We look for the biaxial strain in the (0001) plane that brings the density of Ca2LaFeO6 (R-3) to 4.672 g/cm³ (tolerance 0.010 g/cm³), using PBE in Quantum ESPRESSO. Runs are possible only at -3.6, -2.4, -1.2 and 0 %.

The first try uses 0 % and yields 4.556 g/cm³. Because stretching a crystal usually lowers its density, a value that is too low calls for a step toward -1.2 %. That run yields 4.629 g/cm³.

The last two runs, joined by a straight line, point to about -1.9 %. The next run, at -2.4 %, the nearest available setting, gives 4.699 g/cm³. No setting reaches 4.672 g/cm³ within the tolerance. -2.4 % and -1.2 % are neighbours, and their results bracket the target, but neither lies within the tolerance. The closest is -2.4 %, with 4.699 g/cm³. A straight line between the two results reaches 4.672 g/cm³ at about -1.9 %.